Calculations with PBE in GPAW 26.7.0 are made one candidate at a time to find which of 10 crystals of space group P2/m has a net spin moment per atom of 0.522 μB, within 0.050 μB. The crystal structures had been relaxed beforehand with PBEsol. Earlier calculations give the following values of density of states near the Fermi level for the candidates.

```
candidate,DOS within 0.2 eV of the Fermi level (states/eV per atom)
Fe5Ni3Pt2,0.6
CoNiPt2,1.2
TiCr2MoN4,0.5
Fe4Ni5Pt,0.7
ZrTi2CrN4,0.5
Al5CoCu3,0.4
HfTiCr2N4,0.2
VBiTe4,0.6
CoPd2Pt,1.3
MnReS4,0.3
```

In earlier results for crystals of space group P2/m, the net spin moment per atom is mostly larger when the density of states near the Fermi level is higher. This relation is used to select the next candidate.

The search starts with Fe5Ni3Pt2, which gives 1.597 μB.

Since the value exceeds the target, a crystal with a lower density of states near the Fermi level is chosen next. This is HfTiCr2N4, at 0.2 states/eV per atom, which gives 0.508 μB.

At 0.508 μB, the result for HfTiCr2N4 meets the target. In total, two runs were made.